**Finding the strain along [0001] under uniaxial stress that gives TiO2 (P3_121) the right uniaxial stress**

Calculations with PBE in Quantum ESPRESSO are used to track down the strain along [0001] under uniaxial stress at which the uniaxial stress of TiO2 (P3_121) comes to -0.190 GPa, allowing a margin of 0.050 GPa. Runs are available at -1, -0.5, +0.5 and +1 % and at no other settings.

The first run, at -1 %, gives -0.446 GPa. So far the result is too low. Physics offers a guide here: more stretching needs more tensile stress. Following that hint, the next run uses -0.5 % and yields -0.224 GPa. With that, the target of -0.190 GPa is met within the tolerance, and two runs turned out to be enough.